## Finding the biaxial strain in the (110) plane that gives ZnAl2Se4 (I-42m) a chosen strain normal to the plane

The question now is at which biaxial strain in the (110) plane the strain normal to the plane of ZnAl2Se4 (I-42m) reaches 0.4 %, to within 0.1 %. I answer it with PBEsol calculations in the unnamed code. Keep in mind that the only settings I am able to compute are -2, -1, +1 and +2 %.

At -2 % I obtain 0.9 %. Since the value is too high and a crystal that is stretched in a plane usually gets thinner across it, I shift to -1 %. The result there is 0.4 %. The result lies within the tolerance of the target, so I am done after two runs.